# Matching a target maximum zone-centre phonon frequency without LO shift within crystals of space group P3m1 that contain sulfur

I search 10 crystals of space group P3m1 that contain sulfur for a maximum zone-centre phonon frequency without LO shift of 290.21 cm⁻¹, within 5.00 cm⁻¹, calculating each candidate in turn with r2SCAN in GPAW 26.7.0. Below, each candidate is listed with its mean atomic mass, which I already have.

```
candidate,mean atomic mass (u)
Zn3HgSeS3,71.5
ZnHgS2,82.5
Zn2Hg2SeS3,88.4
Zn3HgSe2S2,77.3
Zn2TeS,72.6
Zn2SeS,60.4
MgHg2S3,86.9
Pb4TeSeS2,137.4
Cd3HgSeS3,89.1
Pb2SeS,131.4
```

In earlier results for crystals of space group P3m1 that contain sulfur, the maximum zone-centre phonon frequency without LO shift mostly went down when the mean atomic mass went up. This guides the search.

First I calculate Pb4TeSeS2 and get 220.26 cm⁻¹. The result is below the target. Next is Zn2Hg2SeS3, with a lower mean atomic mass of 88.4 u, which gives 328.10 cm⁻¹. That is too high, so I take a crystal with a higher mean atomic mass next: Cd3HgSeS3, whose mean atomic mass is 89.1 u. It gives 291.59 cm⁻¹. With this crystal the search is complete after three runs.